## Finding a prescribed band gap within crystals that contain silicon

Using WC in GPAW, we calculate the band gap of one candidate after another from 11 crystals that contain silicon until one comes within 0.200 eV of 3.904 eV. Before these calculations, the structures were relaxed with r2SCAN. For each candidate we already know the mean atomic mass, as listed below.

```
candidate         mean atomic mass (u)
BaPtSi (P2_13)                   120.2
Si10GeSn (Pm)                     39.3
MgSiN2 (P-6m2)                    20.1
SiGeN2O (P2_1)                    28.9
LuYSi2O7 (C2)                     39.3
Si2SnN4 (P2_1/m)                  33.0
SiGeSn2O8 (Pmmm)                  38.8
Si4GeSn3 (P3m1)                   67.6
SiO2 (P3_221)                     20.0
Zr3HfSi8 (Cm)                     56.4
Cr5SiB2 (I4/mcm)                  38.7
```

For crystals that contain silicon, previous results indicate that the band gap is mostly smaller where the mean atomic mass is higher. The search makes use of this when choosing the next crystal.

For the first candidate, Cr5SiB2, the band gap comes out at 0.000 eV.

Since the value falls short of the target, the next candidate should have a lower mean atomic mass. This is SiO2, at 20.0 u, which yields 5.994 eV.

Assuming a straight line through the last two results gives an estimated mean atomic mass of 26.5 u. Of the candidates still open, SiGeN2O, with 28.9 u, is closest. It gives 3.903 eV.

Since this agrees with 3.904 eV, the crystal sought has been found, after three runs.